CoPt (C2/m): the thickness of a film with (001) faces required for a given net spin moment per atom

For CoPt (C2/m), the thickness of a film with (001) faces was sought at which the net spin moment per atom equals 1.231 μB, within 0.005 μB. The answer was obtained from PBEsol calculations in VASP. No runs can be made at settings other than 4.4, 8.8, 13.3 and 17.7 Å.

The search was started at 17.7 Å, where 1.127 μB was obtained. Since the first run already used an extreme setting and its value came out too low, the search could only continue in one direction. The next run was made at 8.8 Å, which gave 1.166 μB. This moved toward the target but not far enough, and the next run was made further on, at 4.4 Å. It gave 1.230 μB. With this result the target of 1.231 μB is reached within the tolerance, and the search was ended after three runs.